The aim is to find the pressure at which KTcO4 (I4_1/a) has a band gap of 3.169 eV within 0.010 eV, using PBE calculations in the unnamed code. Runs are available only at 0, 3, 6, 9 and 12 GPa.

At 0 GPa, the starting point, the result is 3.410 eV.

The first result, obtained at the outermost setting, exceeds the target. All remaining settings therefore lie in one direction, and the next run, with 6 GPa, gives 3.232 eV.

A straight line through the last two runs reaches the target at about 8.1 GPa. The nearest available setting, 9 GPa, gives 3.170 eV.

This meets the target of 3.169 eV within the allowed deviation. No further runs are needed.